# Solution sheet: density of states near the Fermi level of crystals of space group R32 that contain ruthenium

Which of 8 crystals of space group R32 that contain ruthenium has a density of states near the Fermi level of 1.1 states/eV per atom, within 0.1 states/eV per atom? The density of states near the Fermi level is calculated for one candidate at a time, with PBEsol in VASP 6.6.1. Earlier calculations give the volume per atom of each candidate. The table lists them.

| candidate | volume per atom (Å³) |
|---|---|
| LaRu2BiO6 | 12.01 |
| RhRu5 | 13.33 |
| BaAl2RuO6 | 10.96 |
| CaZrRu2O6 | 10.84 |
| PtRu2 | 13.86 |
| PtRu5 | 13.56 |
| LaRu2SbO6 | 11.82 |
| IrRu5 | 13.43 |

The rule for crystals of space group R32 that contain ruthenium is simple. A larger volume per atom mostly comes with a higher density of states near the Fermi level. So volume per atom guides the search.

We begin with RhRu5 and get 0.9 states/eV per atom.

Too low. Next is PtRu2, whose volume per atom is larger (13.86 Å³). The result is 1.1 states/eV per atom.

This crystal fits. The search stops here.